Which biaxial strain in the (001) plane brings the density of Ba2MnFeO6 (P4/mmm) to 6.65 g/cm³? We accept results within 0.01 g/cm³. Each run is done with Quantum ESPRESSO at the PBEsol level. Only the settings -1.6, -0.8, 0, +0.8 and +1.6 % are available for runs.

The first run, at -0.8 %, gives 6.79 g/cm³. So far the result is too high. From physics, stretching a crystal usually lowers its density. The next setting is chosen on the side this points to. +0.8 % gives 6.67 g/cm³. The last step went the right way but not far enough. The next run is further on, at +1.6 %. It gives 6.61 g/cm³. No setting reaches the target of 6.65 g/cm³. The results for +0.8 % and +1.6 % lie on either side of it. Neither is within the tolerance. The closest is +0.8 %, with 6.67 g/cm³. A straight line between the two results reaches the target at about +1.07 %.